Finding the share of Te replaced by S that gives SiSbTe3 (R-3) the wanted extinction coefficient at 193 nm

The question is at which share of Te replaced by S the extinction coefficient at 193 nm of SiSbTe3 (R-3) reaches 1.658, within 0.050. We answer it with rev-vdW-DF2 (shifted to the HSEsol gap) calculations in VASP. We can only run the calculation at a fixed set of settings, namely 0, 33.3, 50, 83.3 and 100 %.

At 0 %, the first calculation comes out at 2.259. So the opening run was at the edge of the range, and it gave too high a value. There is no room to go further out, which means every remaining candidate is on one side. We take 50 % next and get 2.033. We're closer but still short of the target, so we go on to 100 %. That gives 1.540. Using a straight line through the two latest runs, we'd expect the target at about 88 %. We run the nearest setting, 83.3 %, and get 1.792. Neither 83.3 % nor 100 % gives a result within the tolerance of the goal, even though 1.658 lies between them and they are neighbours. The closer one is 100 %, which gives 1.540. Interpolating linearly between the two results, we would expect to reach the target at about 92 %.